Search for a given mean nearest-neighbour distance among crystals of space group P4/mmm

Among 13 crystals of space group P4/mmm, one with a mean nearest-neighbour distance of 2.13 Å, within 0.04 Å, was sought. Candidates were calculated one after another with PBEsol, using VASP. The mean atomic mass was already known for each candidate and is listed below.

<table>
<tr><th>candidate</th><th>mean atomic mass (u)</th></tr>
<tr><td>Ni2AuSn</td><td>108</td></tr>
<tr><td>SrCa2SbN</td><td>61</td></tr>
<tr><td>TiNbH4</td><td>24</td></tr>
<tr><td>KNaCl2</td><td>33</td></tr>
<tr><td>Ca2TeSe</td><td>72</td></tr>
<tr><td>NiAuSi4</td><td>61</td></tr>
<tr><td>NaLaMn2O6</td><td>37</td></tr>
<tr><td>Ba3Zr2HfO9</td><td>61</td></tr>
<tr><td>FeCoO2</td><td>37</td></tr>
<tr><td>MnCrCoRh</td><td>67</td></tr>
<tr><td>Ba2Ca2CdPd3O8</td><td>57</td></tr>
<tr><td>Y2AsBr3</td><td>82</td></tr>
<tr><td>Cs2AgAsCl6</td><td>66</td></tr>
</table>

The choice of candidates followed earlier results for crystals of space group P4/mmm, in which a higher mean atomic mass mostly came with a larger mean nearest-neighbour distance.

1. The calculation for NiAuSi4, the starting candidate, gave 2.40 Å.
2. Too high. The search moved to a lower mean atomic mass and chose NaLaMn2O6, at 37 u, which gave 2.02 Å.
3. To raise the value, Ba2Ca2CdPd3O8 was calculated next, its mean atomic mass being 57 u and thus higher. The result was 2.15 Å.

The crystal therefore met the requirement, and the search stopped here.